Search over biaxial strain in the (100) plane for a chosen density of Nb3MoO8 (Cmmm)

I want to know at which biaxial strain in the (100) plane the density of Nb3MoO8 (Cmmm) reaches 6.218 g/cm³, within 0.010 g/cm³. I answer this with r2SCAN calculations in VASP. The available runs cover -3, -2, -1 and 0 % and nothing in between.

Starting at 0 %, I obtain 5.918 g/cm³. At this point the value was too low, and it is known that stretching a crystal usually lowers its density. Following that, I tried -1 %, which gave 6.016 g/cm³. A straight line through the last two runs reaches the target at about -3.1 %. The nearest setting available is -3 %, which gives 6.218 g/cm³. That is close enough, so no further runs were needed.